# Screening of crystals of two elements by quasiparticle mass enhancement

The aim is to find, among 13 crystals of two elements, one with a quasiparticle mass enhancement of 1.028 within 0.080. Candidates are calculated one after the other with PBEsol+DMFT in w2dynamics 1.1.5 on the bands of Quantum ESPRESSO 7.5. The structures used here had been relaxed with PBEsol in a previous step. The DMFT results are for the paramagnetic state at 600 K. For each candidate, the maximum lasting d-shell moment from earlier calculations is given in the table.

| candidate | max. lasting moment of a d shell (μB) |
|---|---|
| Cr3Pt (Pm-3n) | 0.6 |
| Mn3Pt (Cu3Au type) | 1.4 |
| Fe5B2 (C2/c) | 1.2 |
| CoNi (R-3m) | 0.9 |
| Co3Cu5 (P2/m) | 1.1 |
| Fe3Ge (P6_3/mmc) | 1.3 |
| TiAg3 (P6_3/mmc) | 0.9 |
| NbSi2 (Fddd) | 0.0 |
| Co8Pt (I4/mmm) | 0.7 |
| NiSe (rock salt) | 0.2 |
| NiPt (P4/mmm) | 0.3 |
| WMo (CsCl type) | 0.1 |
| Co3Pd2 (P-3m1) | 1.2 |

Earlier results for crystals of two elements show that those with a larger maximum lasting d-shell moment mostly have a larger quasiparticle mass enhancement. This trend guides the choice of candidates. For the first candidate, Co3Cu5, the quasiparticle mass enhancement comes out as 2.909. This lies above the target. With its smaller maximum lasting d-shell moment of 0.0 μB, NbSi2 is calculated next and gives 1.064. With a result inside the tolerance, this is the crystal sought, found after two runs.